The question is which biaxial strain in the (001) plane brings the volume per atom of Mn3WAs2P2 (Pm) to 14.01 Å³, within 0.03 Å³. Runs with PET-OMat-S in UPET 0.3.1 are used to find it. The calculations are available only at the following settings: 0, +1.2, +2.4 and +3.6 %.

The first run, at +2.4 %, gives 14.45 Å³. The last result was too high. The correction follows from the fact that stretching a crystal usually gives it more volume. The next run was made at 0 %. This gave 14.01 Å³. The target was 14.01 Å³, and this result lies within the tolerance. The search therefore ends.